One of 11 crystals of space group I-42m that contain oxygen with a minimum direct gap of 2.758 eV, within a tolerance of 0.070 eV, is sought. The candidates are calculated in turn with WC, using SIESTA. Relaxation of the crystal structures had been carried out with PBEsol before the present calculations were made. Values of the mean atomic mass, known beforehand for every candidate, are collected in the following table.

| candidate | mean atomic mass (u) |
|---|---|
| SrAl2SnO6 | 36 |
| HfAl2PbO6 | 54 |
| SrSn2PbO6 | 63 |
| SrTiAl2O6 | 29 |
| BaSrZr2O6 | 50 |
| MgHfAl2O6 | 35 |
| SrZr2PbO6 | 57 |
| BaSrHf2O6 | 68 |
| LaAl2BiO6 | 50 |
| CaHfAl2O6 | 37 |
| SrHfAl2O6 | 42 |

In earlier results for crystals of space group I-42m that contain oxygen, the minimum direct gap mostly rises with the mean atomic mass, a higher mean atomic mass going with a larger minimum direct gap. This trend guides the selection.

The search begins with SrHfAl2O6, and its minimum direct gap is found to be 3.220 eV. A crystal with a lower mean atomic mass is needed because the last value is too high. The choice falls on MgHfAl2O6 (mean atomic mass 35 u), which gives 3.018 eV. Since the value exceeds the target, a candidate with a lower mean atomic mass is chosen, namely SrTiAl2O6 (29 u). The calculation yields 1.665 eV. The search closes without a crystal being identified. From the values computed so far and from the guiding rule, a mean atomic mass between 29 u and 35 u is indicated for the sought crystal. No candidate that remains untried lies within this range. The nearest value, 3.018 eV, was found for MgHfAl2O6.